Here the question is which of 9 crystals that contain ruthenium reaches a mean nearest-neighbour distance of 2.1273 Å, within 0.0200 Å. The candidates are calculated with SevenNet-0 in SevenNet 0.13.0, one at a time.

The mean atomic mass is already known for every candidate and is listed in the table below.

| candidate | structure | mean atomic mass (u) |
|---|---|---|
| Co3Ru3WMo | P-6m2 | 95.0 |
| SrCaZrRuO6 | I-4 | 41.6 |
| IrRu | WC type | 146.6 |
| Ni2PdRuSi4 | Pm | 54.7 |
| Co2NiRu2Si10 | R3m | 44.0 |
| CaRuO3 | Pnma | 37.8 |
| Ru8SiGe3 | P-6m2 | 87.9 |
| ScRu | CsCl type | 73.0 |
| RuO2 | Pa-3 | 44.4 |

Since earlier results for crystals that contain ruthenium show that a higher mean atomic mass mostly goes with a larger mean nearest-neighbour distance, we can use the mean atomic mass to guide the choice.

The search starts with ScRu, which gives 2.7825 Å. This is above the target. A lower mean atomic mass should help. CaRuO3 has a mean atomic mass of 37.8 u, and its result is 2.0772 Å. A linear estimate from the two most recent results suggests a mean atomic mass of roughly 40.3 u. The closest candidate left is SrCaZrRuO6, at 41.6 u, which yields 2.1243 Å. That is close enough to 2.1273 Å, and the search ends with this crystal.